Using SevenNet-l3i5 in SevenNet, we searched for the biaxial strain in the (0001) plane at which AlInFe2Co4 (R-3m) has a mean nearest-neighbour distance of 2.430 Å, within 0.002 Å. Only 0, +1.2, +2.4 and +3.6 % are available as settings for the runs.

We started at 0 %. This gives 2.453 Å. An extreme setting was tried first. It gave a value that was too high, which left settings on one side only. The second run, with +2.4 %, gave 2.429 Å. This meets the target within the tolerance. The search required two runs.